I search 10 crystals of space group F-43m that contain sulfur for a bulk modulus of 70.91 GPa, within 2.00 GPa, calculating each candidate in turn with PET-OMAD-S in UPET. I list below the known mean nearest-neighbour distance of the candidates, as obtained in earlier calculations.

\begin{tabular}{lr}
\hline
candidate & mean nearest-neighbour distance (Å) \\
\hline
ZnIn4HgS8 & 2.492 \\
GaIn4CuS8 & 2.387 \\
ReTeS & 2.485 \\
MgSc4ZnS8 & 2.430 \\
HfTeS & 2.644 \\
MgIn4CdS8 & 2.529 \\
WTeS & 2.525 \\
MgAl4CdS8 & 2.424 \\
MoTeS & 2.513 \\
Cd8Te6SeS & 2.684 \\
\hline
\end{tabular}

In earlier results for crystals of space group F-43m that contain sulfur, the bulk modulus mostly went down when the mean nearest-neighbour distance went up. This guides the search.

1. My first run is for Cd8Te6SeS, and the result is 42.62 GPa.
2. Since this falls short, the next candidate should have a smaller mean nearest-neighbour distance. I choose MoTeS, at 2.513 Å, and get 62.65 GPa.
3. Drawing a straight line through the last two points, I expect the target near a mean nearest-neighbour distance of 2.442 Å. I take MgSc4ZnS8, at 2.430 Å the nearest one left, and get 75.49 GPa.
4. The straight line through the last two results crosses the target at a mean nearest-neighbour distance near 2.460 Å. The nearest candidate still open is ReTeS, with 2.485 Å, and its result is 86.50 GPa.
5. With ReTeS the result went the wrong way, which shows that the mean nearest-neighbour distance is not the only factor. I carry on. Since the value is too high, the next candidate has a larger mean nearest-neighbour distance: ZnIn4HgS8, with 2.492 Å. Result: 70.63 GPa.

That matches the target of 70.91 GPa within the tolerance, and I stop after five runs.